Which of 9 point defects in crystals that contain oxygen has a substitution energy of -3.0 eV, within 0.1 eV? Candidates were calculated one at a time using PBE in VASP. The table below records the change in volume per atom of each candidate, as obtained in earlier calculations.

\begin{tabular}{lrrr}
\hline
candidate & crystal structure & defect & change in volume (\%) \\
\hline
LiTiO2 & I4\_1/amd & Zr-doped, cell of 32 atoms & 2.75 \\
SrTiO3 & P4/mmm & Y-doped, +1\% biaxial strain in the (001) plane, cell of 30 atoms & -1.22 \\
TaNbO5 & P2/m & F-doped, cell of 28 atoms & 0.91 \\
YAlO3 & Imma & Sc-doped, cell of 40 atoms & -0.62 \\
NaFeO2 & C2/m & Ca-doped, cell of 32 atoms & 0.91 \\
VCdAgO4 & Pnma & Mg-doped, cell of 28 atoms & -1.28 \\
Ga2CdO4 & spinel & Si-doped, cell of 28 atoms & -0.65 \\
Mg3Zn2CdO6 & P3m1 & F-doped, cell of 36 atoms & 1.76 \\
Li2VAlO4 & P2/m & Hg-doped, cell of 32 atoms & 5.85 \\
\hline
\end{tabular}

Among point defects in crystals that contain oxygen, earlier data showed change in volume per atom and substitution energy mostly rising together: a larger change in volume per atom usually meant a higher substitution energy. Candidates were picked accordingly.

A first calculation for F-doped TaNbO5 returned 0.0 eV.

With the result too high, the search moved to a smaller change in volume per atom: Mg-doped VCdAgO4 (-1.28 %), which gave -3.0 eV.

This crystal fulfilled the target, -3.0 eV, and the search ended after two runs.